## Screening crystals that contain titanium for formation energy

Among 11 crystals that contain titanium, one with a formation energy of -3.0539 eV/atom within 0.1000 eV/atom is sought. Candidates are calculated one after another using MACE-MPA-0 in MACE 0.3.16.

Earlier calculations give the mean nearest-neighbour distance of each candidate, as listed in the following table.

```
candidate    structure  mean nearest-neighbour distance (Å)
Ti4CdP4S        I4/mmm                               2.4280
TiS            WC type                               2.4880
TiSiO4            R-3m                               1.6984
Zr2TiO6          P-3m1                               2.1395
TiNb3C2N2        P-6m2                               2.1985
TiSiO4            P321                               1.7066
ZrTiPb2O6         P4mm                               2.0793
HfTiTa2Si4         R3m                               2.5505
Ti2NbSi6          C222                               2.5494
Hf3Ti3Al2Pt       Amm2                               2.7373
LaTiAlSnO6       F-43m                               2.0851
```

For crystals that contain titanium, previous results show a higher formation energy in most cases where the mean nearest-neighbour distance is larger. This relation directs the search.

Calculated first, Ti4CdP4S has a formation energy of -0.6561 eV/atom. The value lies above the target. The search therefore moves to TiSiO4 (P321), with a smaller mean nearest-neighbour distance of 1.7066 Å, and obtains -3.0475 eV/atom. This meets the target: TiSiO4 (P321) gives -3.0475 eV/atom. The search took two runs.